## Selecting from crystals that contain tin by elastic constant C44

This brief records a search among 9 crystals that contain tin for an elastic constant C44 of 65 GPa (tolerance 2 GPa). Each candidate is calculated in turn with UPET at the PET-OMat-S level. Values of the volume per atom, known from earlier calculations, are listed for all candidates below.

| candidate | volume per atom (Å³) |
|---|---|
| Mn2ReSn (Heusler) | 14.03 |
| NiAuSn2 (P3m1) | 20.24 |
| Si2SnC3 (I-4m2) | 12.24 |
| BaCuSn3 (I4mm) | 27.58 |
| SnSiO4 (F-43m) | 22.75 |
| NiAuSnSb (P3m1) | 20.45 |
| Hf2Sn2PI (P4mm) | 22.62 |
| PbSnS2 (P4/mmm) | 26.07 |
| SnBi (rock salt) | 32.08 |

Among crystals that contain tin, a larger volume per atom has in earlier results mostly gone together with a lower elastic constant C44. The search makes use of this tendency.

The first candidate is NiAuSn2, with an elastic constant C44 of 41 GPa.

The value lies below the target. Moving to a smaller volume per atom, the next choice is Mn2ReSn (volume per atom: 14.03 Å³), with the result 65 GPa.

Since the value is sufficiently close to the target of 65 GPa, this is the crystal that was being looked for. The search required two runs.